I searched for the pressure at which the volume per atom of MgSn3O4 (P4mm) is 17.13 Å³, give or take 0.07 Å³, using rev-vdW-DF2 in VASP 6.6.1. For the setting itself, the options are limited to 0, 0.5, 1 and 2 GPa.

First I tried 2 GPa and got 16.57 Å³.

With the current value too low, and given that pressure lowers the volume per atom, the sensible next step was 1 GPa. It produced 17.12 Å³.

That was close enough, so the search ended after two runs.